The aim is to find the biaxial strain in the (001) plane that brings the mean nearest-neighbour distance of In6IrSi2O8 (Fm-3m) to 1.981 Å, within 0.001 Å. This is done by a sequence of calculations with PBE in Quantum ESPRESSO. The settings open to calculation are restricted to -3.6, -2.4, -1.2 and 0 %.

At 0 %, the first run yields 1.990 Å. Because the current result is too high and stretching a crystal usually moves its atoms apart, the search proceeds to -1.2 %. The value found there is 1.986 Å.

If the last two runs are joined by a straight line, the target is reached at about -2.7 %. The nearest setting that can be used is -2.4 %, where the value is 1.981 Å. The deviation from the target of 1.981 Å is within the tolerance, so the search stops here, after three runs in all.

The complete set of runs discussed above is given in the table that follows, arranged in the order of execution.

```
strain (%)  mean nearest-neighbour distance (Å)
0                                         1.990
-1.2                                      1.986
-2.4                                      1.981
```